The search covers 13 crystals of three elements. Sought: a Sommerfeld coefficient of 1.0 mJ/(K²·mol of atoms) within 0.1 mJ/(K²·mol of atoms), calculated with PBEsol+DMFT in w2dynamics 1.1.5 on the bands of Quantum ESPRESSO 7.5, one candidate per run. Geometries come from an earlier relaxation with r2SCAN. The calculations assume a paramagnet at 600 K.

Earlier calculations give the following quasiparticle mass enhancement for the candidates.

```
candidate  structure  mass enhancement
MgVN2       P6_3/mmc             1.611
V2W3C5         P-6m2             1.177
HfMo2C3        P-3m1             1.105
Al5CoPd3        Imm2             1.257
SrNi2Ge2      I4/mmm             1.215
Sr2Cu3O5        Cmmm             3.096
LuGa5Co       P4/mmm             1.101
ZrInNi4        F-43m             1.424
TaW2Mo       Heusler             1.022
NiBiO3          Imma             2.652
TiTaSi        P4/nmm             1.118
NiPtSi4       P4/mmm             1.030
Nb4CN2         I-4m2             1.093
```

Guide for the search: in crystals of three elements, earlier results pair a larger quasiparticle mass enhancement mostly with a larger Sommerfeld coefficient.

Starting with V2W3C5, the Sommerfeld coefficient comes out as 1.4 mJ/(K²·mol of atoms). A smaller quasiparticle mass enhancement should lower the result. Candidate TaW2Mo (1.022) gives 1.1 mJ/(K²·mol of atoms). This crystal meets the target within tolerance, found after two runs. End of search.